Here I look among 11 crystals that contain gallium for one with a volume per atom of 9.1 Å³ within 0.5 Å³, calculating each candidate in turn with PBEsol+D4 in VASP.

Below is the mean atomic mass of every candidate, known before the search.

```
candidate           mean atomic mass (u)
GaN (rock salt)                     41.9
GaP (wurtzite)                      50.3
GaF (zinc blende)                   44.4
GaP (zinc blende)                   50.3
AgGaS2 (I-42d)                      60.4
GaN (wurtzite)                      41.9
ScGa3 (Cu3Au type)                  63.5
GaGe (zinc blende)                  71.2
GaSb (zinc blende)                  95.7
GaAs (wurtzite)                     72.3
GaN (zinc blende)                   41.9
```

Earlier results for crystals that contain gallium show that those with a higher mean atomic mass mostly have a larger volume per atom. I use this to choose the next candidate.

I begin with GaGe and get a volume per atom of 22.7 Å³.

To bring the value down I need a lower mean atomic mass, so I calculate GaN (rock salt) (41.9 u) and find 9.2 Å³.

This crystal is the answer, and I need no further candidates.